The question is which biaxial strain in the (001) plane brings the mean nearest-neighbour distance of Hf2Ti3C2N3 (I4/mmm) to 2.1103 Å, within 0.0010 Å. Calculations with PBE in VASP 6.6.1 answer it. The set of possible settings is limited to 0, +0.8, +1.6 and +2.4 %.

Starting at 0 % yields 2.1308 Å. The first setting lay at the edge of the range. The resulting value was too high. The search could only continue in one direction. It continued with +1.6 %. The value there is 2.1167 Å. Fitting a straight line to the last two points puts the target at about +2.33 %. The run at +2.4 %, the nearest option, gives 2.1102 Å. This meets the target of 2.1103 Å within the tolerance. The search stops after three runs.